Calculations with PBEsol in VASP are used to determine the biaxial strain in the (001) plane at which the density of Cs2CuF6 (Fm-3m) equals 4.335 g/cm³, within 0.010 g/cm³. Runs can be performed at -4.5, -3, -1.5 and 0 %, and at no other setting.

The first run, at 0 %, gives 4.248 g/cm³. It is known that stretching a crystal usually lowers its density. As the value was too low, the search moved to -1.5 %, and the result was 4.276 g/cm³. From a straight line through the two latest runs, the target lies at about -4.7 %. The nearest setting available is -4.5 %. It gives 4.366 g/cm³. A linear estimate based on the last two runs points to about -3.5 %, and the nearest available setting, -3 %, yields 4.314 g/cm³. The search ends without a match. The settings -4.5 % and -3 % are adjacent, and their results bracket the target of 4.335 g/cm³, yet both fall outside the tolerance. The closest result, 4.314 g/cm³, belongs to -3 %. A straight line between the two results meets the target at approximately -3.6 %.